For MgAg (CsCl type), we search for the biaxial strain in the (111) plane that yields a Fermi velocity of 12.901 ×10⁵ m/s, allowing a deviation of 0.005 ×10⁵ m/s. Each trial is a calculation with PBE in Elk 10.4.9. Before these calculations, the crystal structures had been relaxed with a different method, namely PBEsol. In answering it, we can draw only on calculations at -1.5, -0.75, 0, +0.75 and +1.5 %, the settings at which runs are possible.

The first run, at -0.75 %, gives 12.887 ×10⁵ m/s.

Because the value falls short of the target and one point alone does not reveal the trend, we add a run at 0 %, which yields 12.871 ×10⁵ m/s.

A linear estimate from the last two runs places the target at roughly -1.41 %, so the next run is at the nearest available setting, -1.5 %. It gives 12.904 ×10⁵ m/s.

This meets the target of 12.901 ×10⁵ m/s within the tolerance, and so the search is finished.